**Exercise: setting the volume per atom of TiCu (P4/nmm) by changing the biaxial strain in the (100) plane**

We want to know at which biaxial strain in the (100) plane the volume per atom of TiCu (P4/nmm) comes to 14.57 Å³, allowing 0.03 Å³ either way. HSE06 calculations in the unnamed plane-wave code will tell us. The available runs cover -2.4, -1.2, 0, +1.2 and +2.4 %, and no other settings.

Our first run is at 0 %. The result is 14.25 Å³. At this point the result is too low, and stretching a crystal usually gives it more volume. The search therefore continues with +2.4 %, which yields 14.58 Å³.

The result is within the tolerance, and the search is finished after two runs. By interpolation, the setting for exactly 14.57 Å³ is about +2.33 %.